Tuning the minimum direct gap of CdCO3 (R-3c) by biaxial strain in the (10-10) plane

The biaxial strain in the (10-10) plane at which CdCO3 (R-3c) has a minimum direct gap of 5.302 eV (tolerance 0.006 eV) is determined from a series of HSE06@PBE calculations with GPAW. The calculations used structures previously relaxed with PBE. Calculations are available only at -3.6, -2.4, -1.2 and 0 %.

Run 1: 0 %, result 5.241 eV.

Run 1 was placed at a boundary setting and returned a value below the target. All remaining candidates lie on one side of it. The next run, at -1.2 %, returned 5.301 eV. The deviation from the target 5.302 eV is within the tolerance, so the search stops here.